# Finding the biaxial strain in its plane that gives W3MoTeS7 (single layer) a chosen mean nearest-neighbour distance

For W3MoTeS7 (single layer), the question is which biaxial strain in its plane brings the mean nearest-neighbour distance to 2.4461 Å within 0.0010 Å. Calculations with PBE in VASP 6.6.1 were used to find out. It should be said that runs could only be carried out at -2.4, -1.2, 0, +1.2 and +2.4 %, and no intermediate settings were considered.

A first run was made at 0 %, and the result is 2.4389 Å. It is known that stretching a crystal usually moves its atoms apart. As the result up to this point was too low, this pointed towards +1.2 %, which gave 2.4462 Å. As this falls within the tolerance, no further runs were needed. If the runs are interpolated, a value of exactly 2.4461 Å would occur at roughly +1.18 %.